## Search for a target Debye temperature among crystals that contain aluminium

The aim is to find which of 11 crystals that contain aluminium has a Debye temperature of 538.84 K, within 10.00 K. The Debye temperature is calculated for one candidate at a time with PET-OMat-S in UPET. For each candidate, the volume per atom has been determined in earlier calculations:

```json
[
  {"candidate": "Al4CoPt3", "structure": "R3", "volume per atom (Å³)": 14.211},
  {"candidate": "AlGaIn2O6", "structure": "P-6m2", "volume per atom (Å³)": 11.633},
  {"candidate": "La3AlB", "structure": "Pm-3m", "volume per atom (Å³)": 29.537},
  {"candidate": "VAlMo", "structure": "I4mm", "volume per atom (Å³)": 14.950},
  {"candidate": "Al3CoNiRh", "structure": "P4mm", "volume per atom (Å³)": 12.427},
  {"candidate": "ScAlGa4In2As8", "structure": "Pm", "volume per atom (Å³)": 25.889},
  {"candidate": "AlGa2AsN2", "structure": "P3m1", "volume per atom (Å³)": 14.950},
  {"candidate": "Sc3AlIn2N6", "structure": "Cm", "volume per atom (Å³)": 11.552},
  {"candidate": "Ti2Ta2Al5Ni", "structure": "P4mm", "volume per atom (Å³)": 15.597},
  {"candidate": "Al2In3BN6", "structure": "P31m", "volume per atom (Å³)": 12.306},
  {"candidate": "Al5As2P3", "structure": "Cm", "volume per atom (Å³)": 21.878}
]
```

The choice was guided by a trend found in earlier results for crystals that contain aluminium: where the volume per atom is larger, the Debye temperature is mostly lower.

The first calculation, for Ti2Ta2Al5Ni, yields a Debye temperature of 425.95 K.

Since the result is too low, Sc3AlIn2N6 is chosen next for its smaller volume per atom of 11.552 Å³. Its calculated value is 649.26 K.

A straight line through the last two results puts the target at a volume per atom of about 13.552 Å³. Of the remaining candidates, Al4CoPt3 comes nearest, with 14.211 Å³, and gives 359.42 K.

The straight line through the two latest results indicates a volume per atom of about 12.565 Å³. Among those left, Al3CoNiRh, at 12.427 Å³, is nearest. It yields 500.55 K.

By a straight line through the last two points, the target corresponds to a volume per atom of about 11.943 Å³. AlGaIn2O6, with 11.633 Å³, is the closest of the remaining crystals and gives 534.97 K.

Its value lies within the tolerance, and it is thus the crystal sought.